**Finding a target minimum direct gap among crystals of four elements**

This section looks for a minimum direct gap of 1.36 eV, within 0.10 eV, among 13 crystals of four elements. We compute the minimum direct gap of each candidate separately, with PBEsol in VASP. The formation energy of each candidate is known from earlier calculations. The values are listed below.

```
candidate,formation energy (eV/atom)
Cs2TaNbO6 (P4/mmm),-2.4626
TaInSi2O8 (I-4m2),-2.6062
NaLiGa2Te4 (I-4),-0.5383
MgZn2CdO4 (Ima2),-1.6273
Hf2GeSnO8 (Immm),-2.6690
RbLi2BiI6 (Fm-3m),-0.7736
Al3Ga2Sb4As (Imm2),-0.1579
ScGaAsP (P3m1),-0.5568
MgCd2HgS4 (Cm),-0.7032
Zr2HfGeO8 (C222),-3.0594
Cd2HgSeS2 (I-4m2),-0.4460
SrCaPI (Pmm2),-1.1445
GaBTeO2 (Cc),-1.2017
```

The choice follows a trend seen in earlier results for crystals of four elements. Those with a higher formation energy mostly have a smaller minimum direct gap.

First comes Zr2HfGeO8. Its result is 3.72 eV. Too high. The next candidate should have a higher formation energy. GaBTeO2, at −1.2017 eV/atom, gives 1.13 eV. This lies below the target. We therefore try Cs2TaNbO6, whose formation energy is lower, at −2.4626 eV/atom. Its result is 1.34 eV. This is the crystal that was looked for. The search took three runs.